### Determination of the biaxial strain in the (0001) plane at which NbReSe2S2 (P-6m2) reaches a specified volume per atom

The aim is to determine the biaxial strain in the (0001) plane for which NbReSe2S2 (P-6m2) attains a volume per atom of 19.6 Å³, within a tolerance of 0.1 Å³. The calculations are carried out in VASP 6.6.1 with PBE+D3(BJ). Calculations are available only at the following settings: -3, -1.5, 0, +1.5 and +3 %.

The first run, at 0 %, gives 19.1 Å³. So far the result is too low. It is known that stretching a crystal usually gives it more volume. The search therefore moves to +1.5 %, which yields 19.7 Å³. With this result inside the tolerance, the search is complete after two runs. If the runs are interpolated, a value of precisely 19.6 Å³ corresponds to a setting of approximately +1.25 %.